We ask what biaxial strain in the (0001) plane brings the Fermi velocity of ZrHf (WC type) to 3.164 ×10⁵ m/s, allowing a deviation of 0.010 ×10⁵ m/s. The answer is sought through calculations with PBE in Elk 10.4.9. The crystal structures used here had been relaxed beforehand with PBEsol. Only the settings -1, 0, +1 and +2 % are open to calculation, which means that the value in question has to be located within this fixed set.

We begin at 0 %, where the calculation gives 3.087 ×10⁵ m/s. The result falls short of the target. With only one run it is not yet known which way the setting should change, so a second run follows at +2 %, and it yields 3.192 ×10⁵ m/s. Drawing a straight line through the last two points, one expects the target near +1.5 %. The run at +1 %, the nearest setting to this, yields 3.132 ×10⁵ m/s. The search ends without a setting that meets the tolerance. The neighbouring settings +1 % and +2 % give results on either side of 3.164 ×10⁵ m/s, but neither lies close enough to it. The nearer of the two is +2 %, with 3.192 ×10⁵ m/s, and a straight line between the two results reaches 3.164 ×10⁵ m/s at about +1.5 %.